Reaching a chosen minimum optical phonon frequency in BaZrO3 (cubic perovskite) by adjusting pressure

At which pressure does the minimum optical phonon frequency of BaZrO3 (cubic perovskite) reach 110.71 cm⁻¹, within 1.00 cm⁻¹? To answer this, calculations with PBE in Quantum ESPRESSO are run at several settings. A run is possible at each of 0, 3, 6 and 12 GPa, and these are the only settings we can use.

Starting at 0 GPa, we obtain 93.83 cm⁻¹. With the first setting at the end of the range giving a value that is too low, there is only one direction left in which to look. The search therefore continues with 6 GPa, which yields 110.03 cm⁻¹. This meets the target: at 6 GPa the result is 110.03 cm⁻¹, reached after two runs in all.